We want the strain along a shortest lattice vector under uniaxial stress at which GeSnSe2S2 (single layer) has a band gap of 0.18 eV. A deviation of up to 0.01 eV is acceptable. The calculations use PBEsol in ABINIT 10.8.3. Runs are possible only at the settings -1, 0, +1 and +2 %.

The first run is at +1 %. It gives 0.25 eV.
We are above the target. To find the direction, we make a second run at 0 %. It yields 0.22 eV.
From the last two points, a straight line predicts the target at roughly -1.3 %. We choose -1 %, which is closest. The result is 0.18 eV.
That is close enough to 0.18 eV. No further run is needed.

The table that follows repeats each run described above. The runs are given in the order in which they were made.

| strain (%) | band gap (eV) |
|---|---|
| 1 | 0.25 |
| 0 | 0.22 |
| -1 | 0.18 |